**Finding the biaxial strain in the (10-10) plane that gives SiO2 (P6_222) a set minimum direct gap**

The aim is to find the biaxial strain in the (10-10) plane that gives SiO2 (P6_222) a minimum direct gap of 5.840 eV, to within 0.010 eV. We run calculations with BLYP in Quantum ESPRESSO to find it. The structures used here come from an earlier relaxation with r2SCAN. The runs are limited to -1.2, 0, +1.2 and +2.4 %.

At 0 %, the first run gives 5.943 eV.

That is too high. To find out which way to go, we make a second run at +2.4 %. The result is 5.718 eV.

From the last two runs, a straight line puts the target near +1.1 %. We use +1.2 %, which is nearest. This gives 5.846 eV.

That is close enough to the target of 5.840 eV. The search stops here.

Every run from the steps above appears in the table below, with the first run at the top.

| strain (%) | minimum direct gap (eV) |
|---|---|
| 0 | 5.943 |
| 2.4 | 5.718 |
| 1.2 | 5.846 |